We sought the strain along [1-100] under uniaxial stress at which the Drude plasma energy of MoP (WC type) reaches 5.508 eV, within 0.004 eV, using PBEsol calculations in GPAW. Runs are available at -1.5, -0.75, 0, +0.75 and +1.5 % and at no other settings.

At 0 %, the calculated value is 5.518 eV. This is too high, and since a single run does not indicate which direction to take, a second run was performed at −1.5 %. It gives 5.578 eV. The previous step increased the deviation from the target. The next setting, +1.5 %, lies on the opposite side and gives 5.481 eV. The last two values, joined by a straight line, point to about +0.66 %. Since +0.75 % is the closest available setting, it was used next and gives 5.508 eV. This lies within the tolerance, and the search ends here.